**Target density of Pt4SiGe (C2/m) by varying the pressure**

Question: which pressure gives Pt4SiGe (C2/m) a density of 15.591 g/cm³, to within 0.020 g/cm³? Runs with the unnamed plane-wave code at the PBEsol level settle it. The calculations are limited to 0, 1.5, 3 and 6 GPa.

The first run, at 0 GPa, gives 15.381 g/cm³.

With the value too low and given that pressure raises the density, the search continues at 3 GPa: 15.593 g/cm³. The result is within tolerance, which ends the search after two runs.